### Screening crystals that contain nitrogen for a target effective electron mass

Calculations with HSE06 in VASP were made, one candidate at a time, to find which of 12 crystals that contain nitrogen reached an effective electron mass of 0.32 mₑ, within 0.01 mₑ. Earlier calculations had provided the minimum direct gap for every candidate. These values are given in the following table.

```
candidate	minimum direct gap (eV)
Si3Sn3N8 (Pm)	3.054
Hf2CN4 (P-3m1)	3.825
Ge3N4 (P6_3/m)	3.837
Si2N2O (Cmc2_1)	6.618
AlN (wurtzite)	5.637
AlHgNO (Pmma)	3.237
AlCdNO (Pmc2_1)	2.734
InSiCN (P3m1)	2.724
MgGeN2 (R-3m)	1.945
AlN (rock salt)	7.365
Si3Sn3N8 (C2)	2.939
Al6AsN5 (P31m)	4.011
```

In selecting candidates, I relied on the trend found earlier for crystals that contain nitrogen: those with a larger minimum direct gap mostly showed a larger effective electron mass.

For the first candidate, Si3Sn3N8 (C2), the calculation gave an effective electron mass of 0.29 mₑ.

To bring the value up, the search moved to a larger minimum direct gap: AlHgNO, with 3.237 eV, gave 0.57 mₑ.

As the result lay above the target, Si3Sn3N8 (Pm) was taken next for its smaller minimum direct gap of 3.054 eV, and it gave 0.32 mₑ.

The search therefore ended with this crystal, which came within the tolerance of the target.